Using VASP with PBEsol, we calculate the maximum zone-centre phonon frequency without LO shift of 14 crystals that contain silicon, one at a time, looking for a value of 378.01 cm⁻¹ within 20.00 cm⁻¹.

For each candidate the mean nearest-neighbour distance is known from earlier work, and the values are shown below.

```
candidate           mean nearest-neighbour distance (Å)
MoSi2 (P6_222)                                   2.5526
HfSiO4 (P-6m2)                                   1.6985
ZrSiO4 (P2_1/c)                                  1.8249
BeAl2SiAs4 (I-42m)                               2.3341
BaAl2Si2 (I4/mmm)                                2.7191
TiSi3C4 (P-4m2)                                  1.9068
HfWSi (Pnma)                                     2.5696
Ni4PtSi5 (P4/mmm)                                2.4528
Si3SnC4 (Pmm2)                                   1.9169
Ir2SiGe (P4/mmm)                                 2.5755
ZrVSi2 (P4/mmm)                                  2.5474
ThSi (P6_3/mmc)                                  2.9044
ZnSiBi2O6 (R3)                                   1.9355
TiSi4GeN8 (F-43m)                                1.8871
```

In earlier results for crystals that contain silicon, crystals with a larger mean nearest-neighbour distance have usually had a lower maximum zone-centre phonon frequency without LO shift. The search makes use of this trend.

Our first candidate, ThSi, gives 259.73 cm⁻¹. This is too low, so the next candidate should have a smaller mean nearest-neighbour distance: BaAl2Si2, with 2.7191 Å. It gives 345.65 cm⁻¹. The last two results, joined by a straight line, point to a mean nearest-neighbour distance near 2.6493 Å. We therefore try Ir2SiGe (2.5755 Å), the nearest remaining candidate, and obtain 396.77 cm⁻¹. This is the crystal we were looking for, so the search stops here.